### Matching a set ionisation energy within films that contain silicon

The task is to find, among 9 films that contain silicon, the one with an ionisation energy of 6.01 eV within 0.10 eV. Calculations with PBE in CP2K treat the candidates one by one. A separate method, LDA, supplies the relaxed crystal structures used here.

For each candidate, the band gap is already known from earlier calculations:

| candidate | crystal structure | film | band gap (eV) |
|---|---|---|---|
| SiO2(001) | P4_12_12 | 6.9 Å | 3.697 |
| Si2GeN4(010) | P2_1/m | 4.4 Å | 0.705 |
| Si2GeSn(100) | Pmma | 4.0 Å, H-capped | 1.238 |
| Si2GeC(11-20) | P3m1 | 6.8 Å | 0.158 |
| ZrSiO4(110) | I4_1/amd | 4.6 Å | 4.036 |
| TiSiO4(010) | Cmmm | 6.2 Å | 1.439 |
| Mg4SiGe(101) | P4/mmm | 14.5 Å | 0.343 |
| MgSiO3(10-11) | R-3 | 15.6 Å | 3.511 |
| Si3Ge2C(100) | I-4m2 | 3.6 Å | 0.197 |

Earlier results for films that contain silicon show that those with a larger band gap mostly have a higher ionisation energy. This guides the choice of candidates.

Si3Ge2C(100) comes first and gives 4.45 eV. Too low. A candidate with a larger band gap follows, namely TiSiO4(010) at 1.439 eV, and yields 7.81 eV. The last two results, joined by a straight line, point to a band gap of about 0.774 eV. Si2GeN4(010) (0.705 eV) lies nearest and gives 5.94 eV. This crystal meets the target of 6.01 eV, so no further candidate follows.